Candidates come from a set of 9 crystals that contain sulfur, and mBJ calculations in VASP 6.6.1 give the band gap of each in turn until one reaches 1.7 eV, within 0.1 eV. The crystal structures come from a prior relaxation with r2SCAN+rVV10. The table below lists the known mean atomic mass for every candidate.

```
candidate	mean atomic mass (u)
PbS (rock salt)	119.63
Ge4Se3S (Pm)	69.94
Sn8TeS7 (Cm)	81.36
PbS (Cmcm)	119.63
NiPS3 (C2/m)	37.17
MgS (Cmcm)	28.18
CS2 (rutile)	25.38
CrSiS3 (R-3)	35.25
ZnS (Cmcm)	48.72
```

The search draws on earlier results for crystals that contain sulfur, which show that a higher mean atomic mass mostly comes with a smaller band gap. For the first candidate, Sn8TeS7, the calculation yields a band gap of 0.9 eV. Too low, so we turn to ZnS, whose mean atomic mass of 48.72 u is lower. It gives 1.8 eV. That identifies the crystal in question, which ends the search after two runs.